Which of 15 crystals that contain sulfur has a band gap of 0.614 eV, within 0.090 eV? The band gap is calculated with LDA in CP2K 2026.2, one candidate at a time. Earlier calculations give the formation energy of each candidate, listed below.

| candidate | formation energy (eV/atom) |
|---|---|
| K7NaS4 (P-43m) | -1.175 |
| In8Se7S (P3m1) | -0.510 |
| Hg2SeS (R-3m) | -0.156 |
| GaTlS2 (P3m1) | -0.453 |
| Zn4Te2SeS (P-42m) | -0.573 |
| Cu4HgSe2S3 (Cm) | -0.224 |
| TiSiS4 (P-4m2) | -0.938 |
| AgGaS2 (P3m1) | -0.507 |
| Sc2AlGaS6 (R3) | -1.505 |
| ZrSO (P2_13) | -2.854 |
| MgHgS2 (P-4m2) | -0.845 |
| Ca2Si2Te3S3 (C2/m) | -0.854 |
| TiZnPbS4 (R3m) | -0.896 |
| Fe2Sb2PS (Pm) | -0.326 |
| Ag2PS4N (Cm) | 0.085 |

Earlier results show a trend for crystals that contain sulfur. Those whose formation energy is higher mostly have a smaller band gap, and this guides the selection.

1. First, GaTlS2 is calculated. Its band gap is 0.173 eV.
2. Too low. Next is MgHgS2, whose formation energy is lower at -0.845 eV/atom. Result: 0.967 eV.
3. A linear estimate from the last two results points to a formation energy near -0.671 eV/atom. The closest remaining candidate is Zn4Te2SeS, at -0.573 eV/atom, with 0.895 eV.
4. To bring the value down, AgGaS2 is chosen for its higher formation energy of -0.507 eV/atom. It yields 0.569 eV.

With this result the crystal in question is found, after four runs.